This search covers 9 crystals of space group Pmm2. We seek a band gap of 2.478 eV within 0.100 eV. Each candidate is calculated in turn with PBEsol in the unnamed plane-wave code. Earlier calculations give the formation energy of each candidate:

```
candidate    formation energy (eV/atom)
TaMoN2                            -0.92
TaSn2SbO6                         -1.54
RbLaSeO                           -1.97
W3TeO12                           -1.84
AlGa3As3P                         -0.37
Sr2LaNbO6                         -2.95
SrCaHfTiO6                        -3.28
K2Ag8Te3Se3                       -0.27
TiTaCN                            -0.79
```

The choice follows a trend from earlier results for crystals of space group Pmm2: where the formation energy is higher, the band gap is mostly smaller. First, RbLaSeO: the band gap is 1.094 eV. Since the value is too low, we try SrCaHfTiO6. Its formation energy of -3.28 eV/atom is lower. The result is 2.826 eV. Linear estimate: a formation energy of about -3.02 eV/atom. Nearest remaining candidate: Sr2LaNbO6, at -2.95 eV/atom. Result: 2.431 eV. This crystal matches the target of 2.478 eV. No further candidates are needed.